The aim is to find the biaxial strain in the (001) plane that gives Cd3HgTe4 (P-43m) a volume per atom of 33.43 Å³, to within 0.03 Å³. We run calculations with LDA in Quantum ESPRESSO 7.5 to find it. Only the following settings are possible for the runs: -1, 0, +1 and +2 %.

The first run is at 0 %. It gives 33.25 Å³. The value so far is too low. We know that stretching a crystal usually gives it more volume. So the next run used +1 %. It gave 33.44 Å³. This is within the tolerance, and the search is finished. By interpolation between the runs, the exact target of 33.43 Å³ lies at about +0.95 %.